Matching a wanted refractive index within crystals of space group Cm

Which of 11 crystals of space group Cm has a refractive index of 2.137, within 0.040? The refractive index is calculated for one candidate at a time with PBE in VASP 6.6.1.

The candidates and their band gaps, as found in earlier calculations, are these:

| candidate | band gap (eV) |
|---|---|
| ZnBeO2 | 2.640 |
| Mg3ZnO4 | 2.521 |
| Mg3ZnSe4 | 2.006 |
| Mg3BeO4 | 3.742 |
| ZrTiPb2O6 | 2.847 |
| CsLiH4SO5 | 4.490 |
| La4S5O | 2.156 |
| Na2LiC3N3O3 | 4.527 |
| Mg3ZnS4 | 2.808 |
| NaLiSi2Ge2N6 | 3.318 |
| ZrSnPb2O6 | 2.284 |

Previous work on crystals of space group Cm shows that their band gaps and refractive indices mostly move in opposite directions, which guides the selection.

1. The calculation for ZrSnPb2O6, the first candidate, gives 2.408.
2. This is too high, so a crystal with a larger band gap is next: ZrTiPb2O6, with 2.847 eV. It gives 2.502.
3. Against the rule of thumb, ZrTiPb2O6 lies further from the target. Other factors than the band gap play a part, and we go on. Since the value exceeds the target, Mg3BeO4 follows, with a larger band gap of 3.742 eV. It yields 1.747.
4. Based on a straight line through the last two values, the target lies at a band gap of approximately 3.280 eV. The closest candidate not yet calculated is NaLiSi2Ge2N6, at 3.318 eV, and its result is 2.150.

With a value this close to the target of 2.137, this crystal is the answer, found after four runs.